We look for the pressure that brings the lattice parameter a of NaPTeSe (P3m1) to 4.32 Å, within 0.01 Å, using MACE-MPA-0 calculations in MACE. Each candidate setting must come from this list: 0, 1.5, 3 and 4.5 GPa.

Starting at 0 GPa, we get 4.44 Å. So far the result is too high, and physics points the way: pressure usually shortens the lattice parameters. The search therefore tries 3 GPa and obtains 4.32 Å. That meets the target of 4.32 Å within the tolerance, so no further runs are needed.